Search over thickness of a film with (111) faces for a set mean nearest-neighbour distance of Mg3P2 (Pn-3m)

Question: at which thickness of a film with (111) faces does the mean nearest-neighbour distance of Mg3P2 (Pn-3m) reach 2.51 Å, within 0.01 Å? Calculations with PBEsol in Quantum ESPRESSO are used to find out. The available settings are 3.5, 6.9, 10.4 and 13.8 Å, and no others can be run.

Starting at 13.8 Å, the calculation gives 2.54 Å. First run used the outermost setting, and the value was too high. That leaves settings on one side only. Next: 6.9 Å, which gives 2.51 Å. Close enough to 2.51 Å. Stopped after two runs.